### Search over pressure for a wanted volume per atom of CaTe (rock salt)

What pressure brings the volume per atom of CaTe (rock salt) to 31.43 Å³, within 0.06 Å³? This was settled by calculations with r2SCAN, using GPAW 26.7.0. No runs can be made at settings other than 0, 0.5, 1 and 1.5 GPa.

A first run was made at 0 GPa and gave 32.53 Å³. The run so far gave a value that is too high, and pressure lowers the volume per atom. This points towards 0.5 GPa, which was run next and gave 32.13 Å³.

By a linear estimate through the last two runs, about 1.38 GPa would be needed. At 1.5 GPa, the nearest setting available, 31.41 Å³ was obtained. The tolerance is met by this value, so the search was concluded.